Calculations with r2SCAN in VASP are used to find, among 15 films with (010) faces, a crystal with an electron affinity of 1.138 eV, within 0.080 eV. The candidates are treated one at a time.

The band gap of each candidate is known from earlier calculations and is listed in the following table.

| candidate | crystal structure | film | band gap (eV) |
|---|---|---|---|
| Ag2S(010) | Cmcm | 6.9 Å | 2.1 |
| V2O5(010) | Pmmn | 17.5 Å | 1.2 |
| AlB2N3(010) | Cc | 4.0 Å | 3.0 |
| Cd3Se2S(010) | Cmc2_1 | 7.4 Å | 1.8 |
| MgCd4Te4S(010) | Cm | 6.9 Å | 2.1 |
| Ga3InAs2P2(010) | Cm | 4.0 Å | 2.0 |
| ZrHfSe4(010) | P2_1/m | 7.9 Å | 1.1 |
| In3BiS6(010) | P2_1/m | 3.9 Å | 2.3 |
| La3LuO6(010) | Cm | 3.8 Å | 3.2 |
| GeSnSb2Te5(010) | Cm | 6.2 Å | 1.0 |
| Al2GaAsP2(010) | Imm2 | 7.8 Å | 1.5 |
| AlGa3PN3(010) | Cm | 8.3 Å | 1.6 |
| SrCaZn4P4(010) | C2/m | 4.0 Å | 2.0 |
| HgP4(010) | P2_1/c | 7.8 Å | 0.6 |
| AlIn2As3(010) | Imm2 | 6.3 Å | 0.8 |

As earlier results for films with (010) faces show, those with a larger band gap mostly have a smaller electron affinity, and this relationship informs the order in which candidates are examined. Starting with GeSnSb2Te5(010), the calculated electron affinity is 3.682 eV. The result is above the target, which points to a crystal with a larger band gap. For AlB2N3(010), with a band gap of 3.0 eV, the value obtained is 2.974 eV. This value is too high, so a crystal with a larger band gap is considered next: La3LuO6(010), whose band gap is 3.2 eV. It gives 1.119 eV. This crystal is therefore the one that was sought, and the search ends after three runs.